**Finding the pressure that gives CaZrAg2Pb2 (P-62m) a chosen volume per atom**

The target is a volume per atom of 22.49 Å³ for CaZrAg2Pb2 (P-62m), within 0.09 Å³, and the variable to adjust is the pressure. Each run was a calculation with PBE in the unnamed code. Only a fixed set of settings was available for the calculations, namely 0, 2, 4 and 6 GPa, so the answer has to be one of these.

At 0 GPa, the first calculation gives 24.34 Å³. It is known that pressure lowers the volume per atom. As the result up to this point was too high, this pointed towards 4 GPa, which gave 23.01 Å³. A linear estimate from the last two runs puts the target at roughly 5.6 GPa, so the next run was at 6 GPa, the closest setting available. It gives 22.48 Å³. This is close enough to 22.49 Å³ to meet the tolerance, and so the search ended.